The target is a median optical transition energy of 8.200 eV for Ba2TaBiO6 (C2/m), within 0.006 eV. The setting to vary is strain along [001] under uniaxial stress. Each run uses TASK in VASP. The structures came from an earlier relaxation. That relaxation used HSE06. The settings at which a calculation may be performed are restricted to -0.75, 0, +0.75 and +1.5 %.

The first result is 8.283 eV. It comes from the run at 0 %. Too high so far. One point cannot show the trend. The next run is at +0.75 %, and it gives 8.242 eV. A linear estimate from the last two runs points to about +1.52 %. The run at +1.5 % is the nearest possible. Its value is 8.198 eV. The target is met within the tolerance. That ends the search after three runs.